Adjusting strain along [001] under uniaxial stress to reach a target mean nearest-neighbour distance for Ti2Al9W (P4/mmm)

At which strain along [001] under uniaxial stress does the mean nearest-neighbour distance of Ti2Al9W (P4/mmm) equal 2.761 Å, within 0.001 Å? PET-OMat-S calculations in UPET are used to answer this. Runs are available at -2.4, -1.6, -0.8 and 0 % and at no intermediate or further settings.

At 0 %, the first calculation gives 2.780 Å.

The result so far is too high. Since stretching a crystal usually moves its atoms apart, the next run used -0.8 %, which gave 2.775 Å.

From the last two runs, a linear estimate gives roughly -3.04 %. The next run is therefore at -2.4 %, the nearest possible setting, and gives 2.762 Å.

Since this is close enough to 2.761 Å, the search is complete.